A volume per atom of 12.05 Å³, within 0.70 Å³, is the target. The 10 candidates are crystals of three elements, and each is calculated individually with LDA in VASP 6.6.1.

Each candidate's mean atomic mass is already available. The values are given below.

```
candidate	structure	mean atomic mass (u)
NaGeO3	cubic perovskite	29
Mg3SiO	Pm-3m	23
LiRhBr2	Cmcm	67
LiLaSe3	cubic perovskite	77
Sn3Te2Se	P-3m1	115
GeSb4Te7	P-3m1	121
Ti2CS	P6_3/mmc	35
TaVH4	R-3m	39
Cu3AsSe4	I-42m	73
CaIrN2	R-3m	65
```

Among crystals of three elements, a higher mean atomic mass mostly goes with a larger volume per atom, as earlier results show. The search uses this to choose the next candidate.

The search starts with LiRhBr2, which gives 19.29 Å³. Since the result is too high, Ti2CS is chosen next for its lower mean atomic mass of 35 u. It yields 11.83 Å³. With this result, the target of 12.05 Å³ is met within the tolerance. The crystal sought has thus been found.